Search of crystals of space group I-4 for a target band gap

This memo records a search among 11 crystals of space group I-4 for a band gap of 4.718 eV within 0.200 eV, calculating one candidate at a time with PBE in VASP. Structural relaxation was done separately, with PBEsol, prior to these calculations. The mean atomic mass of each candidate is already known and is listed below.

```
candidate   mean atomic mass (u)
Zr5SiN8                     42.6
NaIn2AgS4                   61.1
Zr2HfSnS8                   61.3
ZrHfSi2O8                   37.8
VGaSe4                      72.8
CsP4F13                     28.0
MgAg2SiTe4                  97.3
Ga2CdTe4                   108.9
MgZnHg2Te4                 125.2
Zr2HfSnSe8                  92.6
CsAs4F13                    37.8
```

Among crystals of space group I-4, mean atomic mass and band gap mostly move in opposite directions in earlier results: a higher mean atomic mass goes with a smaller band gap. The search uses this. The search starts with Ga2CdTe4, which gives 1.170 eV. Since the value falls short of the target, Zr5SiN8 is chosen next for its lower mean atomic mass of 42.6 u. Result: 1.608 eV. The last value is too low. Moving to a lower mean atomic mass, the next candidate is CsP4F13, with 28.0 u. It gives 4.645 eV. The target of 4.718 eV is met by this crystal, and the search stops here.